The electron affinity of films with (001) faces: looking for a match

Here, 12 films with (001) faces are candidates for an electron affinity of 3.0 eV, with a tolerance of 0.1 eV. Their electron affinities are calculated singly with PBE, run in VASP, until one fits.

Earlier calculations provide the band gap of each candidate, as listed below.

```
candidate      crystal structure                   film  band gap (eV)
KNaSe(001)                  Pnma                  8.8 Å          1.759
Al4GeO8(001)                C2/m                 15.2 Å          1.898
Mg2ZnO3(001)                Immm                 13.6 Å          1.405
V2Sn3O10(001)                  –  8 Å, V at the surface          0.521
CdSb(001)                   Pbca                  4.4 Å          1.033
CsGaS2(001)                 C2/c                 13.8 Å          2.643
MgSiO3(001)                 Pnma                  4.8 Å          3.283
BaI2(001)                   Pnma                 10.8 Å          4.109
MgTiN2(001)                 Pnma                  3.6 Å          1.955
Ga2O3(001)                  C2/m                 22.9 Å          0.908
Sn(001)                  diamond        8.3 Å, H-capped          0.754
CsCl(001)              rock salt                  7.1 Å          4.610
```

Among films with (001) faces, previous calculations indicate that a larger band gap usually goes with a smaller electron affinity. This trend informs which candidate to examine next.

Beginning with CsGaS2(001), the electron affinity is found to be 2.6 eV.

With the value below the target, MgTiN2(001) is chosen for its smaller band gap of 1.955 eV. Its result is 2.7 eV.

The result falls short of the target, and the search turns to a smaller band gap. The choice is KNaSe(001), at 1.759 eV, which yields 1.6 eV.

Here the rule of thumb fails: KNaSe(001) moves the result away from the target, showing that the band gap does not tell the whole story. The search carries on. Since the value is too low, the next candidate should have a smaller band gap. Sn(001), with 0.754 eV, gives 4.3 eV.

Linear estimation gives a band gap of about 1.238 eV for the target. Among the candidates left, Mg2ZnO3(001) lies nearest at 1.405 eV, and its result is 3.0 eV.

This crystal is therefore the one sought, and the search ends here.